For Pt2SiGe (Pmc2_1), the question is which share of Pt replaced by Pd brings the bulk modulus to 146 GPa within 2 GPa. Calculations with PET-MAD-S 1.6 in UPET were used to find out. Only a fixed set of settings was available for the calculations, namely 25, 50, 75 and 100 %, so the answer has to be one of these.

A first run was made at 50 %, and the result is 149 GPa. The result is too high, and a second point is needed to know which way to go. At 100 % the value is 133 GPa. The target lies between the results at 50 % and 100 %, so the next run was at 75 %, between the two. It gives 141 GPa. The search found no setting within the tolerance. The results for 50 % and 75 %, which are neighbours, lie on either side of the target of 146 GPa. Of these, 50 % is closer, with 149 GPa. By linear interpolation, the target would be reached at about 59 %.